The question is at which biaxial strain in the (100) plane the maximum zone-centre phonon frequency without LO shift of ThPt2Si2 (I4/mmm) reaches 467.85 cm⁻¹, within 3.00 cm⁻¹. We answer it with r2SCAN calculations in the unnamed plane-wave code. The available runs are at -3.6, -2.4, -1.2 and 0 % only.

Run one, at 0 %: 413.29 cm⁻¹.

The first run used a setting at the end of the range. Its result was too low. Only settings on one side remain. The next run uses -2.4 %. It gives 448.87 cm⁻¹.

The linear estimate from the last two runs is about -3.7 %. The nearest setting we can use is -3.6 %: 468.69 cm⁻¹.

That is within the tolerance, so the search stops here.